**The biaxial strain in the (0001) plane at which Al2Se3 (R3) reaches a set minimum direct gap**

The minimum direct gap of Al2Se3 (R3) depends on the biaxial strain in the (0001) plane. The aim is a value of 0.961 eV, within 0.009 eV. The runs use WC in GPAW. Before these calculations, all structures were relaxed with r2SCAN. Calculations are available only at 0, +0.75, +1.5 and +2.25 %.

A first calculation at 0 % yields 1.025 eV. The first run used an extreme setting. Its value was too high. Only settings on one side remain. The next run uses +0.75 %. It gives 0.965 eV. The result matches the target of 0.961 eV within the tolerance. No further run is needed.